**Searching crystals of space group P2 for a chosen minimum direct gap**

The aim is to find, among 8 crystals of space group P2, one with a minimum direct gap of 3.2 eV, within 0.2 eV. Candidates are calculated one after another with GLLB-SC in GPAW. The structures were relaxed with a different method, PBE+D3(BJ), before these calculations. The table below gives the mean atomic mass of each candidate, known in advance.

| candidate | mean atomic mass (u) |
|---|---|
| ZrHfI8 | 128 |
| ZrHfBr8 | 91 |
| ZrHfI4Cl4 | 92 |
| ZrTiSn2S8 | 53 |
| ZrHfF8 | 42 |
| HfTiI8 | 124 |
| ZrHfCl4F4 | 49 |
| ZrHfCl8 | 55 |

Earlier results for crystals of space group P2 show that those with a higher mean atomic mass mostly have a smaller minimum direct gap. This guides the choice of the next candidate.

1. The search starts with ZrHfF8, which gives 10.2 eV.
2. The value lies above the target, so the next candidate needs a higher mean atomic mass. HfTiI8, with 124 u, gives 1.9 eV.
3. Too low. The search moves to a lower mean atomic mass and takes ZrHfI4Cl4 (92 u). Its result is 3.3 eV.

This crystal is the one that was looked for, and the search ends after three runs.